### Target minimum direct gap of In4SiGe3O14 (R-3m): scan over strain along [1-100] under uniaxial stress

We searched for the strain along [1-100] under uniaxial stress that brought the minimum direct gap of In4SiGe3O14 (R-3m) to 1.227 eV, within 0.005 eV, using PBE calculations in VASP. Only the settings -3, -2, -1 and 0 % were accessible to the calculations.

At 0 %, the first calculation gave 1.172 eV.

The opening run sat at one end of the range of settings, and its result was too low. That left settings on one side only, and the run at −2 % that followed gave 1.230 eV.

With this result inside the tolerance, the search was complete after two runs.